Using LDA in FLEUR, we search for the biaxial strain in the (0001) plane at which the effective hole mass of Pt2SnS6 (P-31m) lies within 0.007 mₑ of 0.677 mₑ. We start from structures that had already been relaxed with PBE+D3(BJ). The setting cannot be varied freely here, because results can be obtained at -1, 0, +1 and +2 % and at no other values.

Starting at 0 %, we find 0.716 mₑ.

Because the value is too high and one point fixes no direction, we take a second point at +2 %, where we find 0.627 mₑ.

If the last two results are joined by a straight line, the target falls at about +0.9 %. We calculate at +1 %, the available setting nearest to it, and get 0.674 mₑ.

That is close enough to 0.677 mₑ to meet the tolerance, and the search is therefore finished.

For reference, every run from this exercise is collected in the following table in the order it was carried out.

| strain (%) | hole mass (mₑ) |
|---|---|
| 0 | 0.716 |
| 2 | 0.627 |
| 1 | 0.674 |